# Which of the crystals that contain rhodium has the wanted volume per atom

We look for a volume per atom of 17.890 Å³, within 0.400 Å³, among 12 crystals that contain rhodium. Each candidate gets its own LDA calculation in Quantum ESPRESSO.

For guidance, here is the known mean atomic mass of each candidate:

```
candidate     structure  mean atomic mass (u)
Cd4HgRh2Si          R3m                   111
Na4HgRh2Si          R3m                    66
Li4HgRh2Si          R3m                    58
CuRh2Se4         spinel                    84
Pt3Rh            P4/mmm                   172
Sc4Ag3Rh          Im-3m                    76
Sc2AgRh          P4/mmm                    75
MgRh2O4          spinel                    42
Mn3RhN            Pm-3m                    56
RhPb             P6/mmm                   155
BaRh2       cubic Laves                   114
BeRh          CsCl type                    56
```

For crystals that contain rhodium, mean atomic mass and volume per atom mostly rise together in earlier results. A higher mean atomic mass thus points to a larger volume per atom. This rule is limited to crystals that contain rhodium.

The first candidate is Na4HgRh2Si. Its volume per atom comes out at 16.709 Å³. The result is below the target, so we pick a crystal with a higher mean atomic mass. This is Sc4Ag3Rh, with 76 u. It yields 17.776 Å³. This crystal is the one we were looking for. The search ends after two runs.